Here we search for the pressure that gives Mg2Cd4Se3S3 (P3m1) a band gap of 0.99 eV, within 0.01 eV, using WC in Quantum ESPRESSO. The structures themselves were relaxed with r2SCAN, not with the method used for the values. The choice is limited to 0, 2, 4, 6 and 8 GPa, the only settings at which runs can be made.

The search begins at 8 GPa, which gives 1.07 eV. The first result, taken at an end of the range, was too high. That leaves settings on one side only, so we go on with 6 GPa, which yields 1.03 eV. Draw a straight line through the last two results: it hits the target near 4.0 GPa. The nearest setting we can use is 4 GPa, and it gives 0.99 eV. That is close enough to the target of 0.99 eV, and we are done after three runs.